## Finding the strain along [100] under uniaxial stress that gives BaH2 (Pnma) a target density

Calculations with PBEsol in VASP 6.6.1 are used to find out at which strain along [100] under uniaxial stress the density of BaH2 (Pnma) equals 4.380 g/cm³, to within 0.006 g/cm³. The set of settings for which runs can be carried out is fixed to -2.4, -1.2, 0, +1.2 and +2.4 %.

The first run, at 0 %, gives 4.408 g/cm³.

So far the value is too high. It is known that stretching a crystal usually lowers its density, and this points to +2.4 % as the next setting. The run there returns 4.349 g/cm³.

A straight line through the last two runs reaches the target at about +1.1 %. The nearest available setting is +1.2 %, which gives 4.379 g/cm³.

With this result inside the tolerance, the workflow stops, having used three runs in total.